### Locating a given elastic constant C13 among crystals that contain phosphorus

Among 10 crystals that contain phosphorus, a crystal with an elastic constant C13 of 35.3 GPa, to within 2.0 GPa, was sought. Candidates were calculated one after another with PET-OMat-S, using UPET.

Earlier calculations had already provided the volume per atom for each candidate, as shown below.

| candidate | structure | volume per atom (Å³) |
|---|---|---|
| TaVP2 | P4/mmm | 15.56 |
| MgCuPCl | P4/mmm | 17.65 |
| Al5As4P | R3m | 22.99 |
| NbAgP2 | R-3m | 17.12 |
| BaSrPt2P2 | P-3m1 | 23.50 |
| K4CuP2 | R-3m | 34.02 |
| AlPbP | P3m1 | 26.29 |
| ScTaP2Cl2 | R-3m | 18.95 |
| Ca2PBr | R-3m | 27.54 |
| Cu2SnAsP | P4mm | 19.98 |

In earlier results for crystals that contain phosphorus, crystals whose volume per atom was larger mostly had a lower elastic constant C13. Candidates were chosen with this in mind.

The first calculation, for MgCuPCl, yielded 43.2 GPa. To lower the result, a candidate with a larger volume per atom was selected, namely Cu2SnAsP (19.98 Å³). It gave 43.8 GPa. Contrary to the rule of thumb, the calculation for Cu2SnAsP led away from the target. The volume per atom was therefore not a complete guide. Being too high, the result led to the choice of BaSrPt2P2, a crystal with a larger volume per atom of 23.50 Å³, which yielded 45.4 GPa. Against the expected tendency, BaSrPt2P2 gave a value further from the target, so the volume per atom could not account for everything. Being too high, the result led to the choice of Ca2PBr, a crystal with a larger volume per atom of 27.54 Å³, which yielded 16.6 GPa. A linear estimate based on the last two results gave a volume per atom of about 24.92 Å³. The candidate AlPbP, with 26.29 Å³, was closest and resulted in 34.5 GPa. This crystal satisfied the requirement of 35.3 GPa, and the search closed after five runs.